### Setting the minimum optical phonon frequency of TiGeO4 (P2_1/c) by varying the strain along [100] under uniaxial stress

The minimum optical phonon frequency of TiGeO4 (P2_1/c) depends on the strain along [100] under uniaxial stress. Runs with PBEsol in VASP 6.6.1 are used to find where it comes to 59.5 cm⁻¹, within 0.6 cm⁻¹. Runs can only be done at -4.5, -3, -1.5 and 0 %. Nothing in between is available.

We start at 0 % and obtain 50.0 cm⁻¹. Run 1 was at an end of the available range. The value was too low. The search continues on the one remaining side. Setting -3 % gives 59.7 cm⁻¹. This meets the tolerance, which ends the search after two runs.